We want to find the thickness of a film with (11-20) faces at which CdGeN2 (P3m1) attains an ionisation energy of 4.91 eV, to within 0.02 eV. This is done with a series of calculations using PW91 in SIESTA 5.4.2. It should be kept in mind that the geometries come from a prior relaxation with PBEsol. In answering it, we can draw only on calculations at 4.9, 6.6, 8.2 and 9.8 Å, the settings at which runs are possible.

We begin at 9.8 Å, where the calculation yields 4.84 eV. With the first setting at the end of the range giving a value that is too low, there is only one direction left in which to look. The search therefore continues with 8.2 Å, which yields 4.90 eV. This lies within the tolerance of the target, so the search ends here.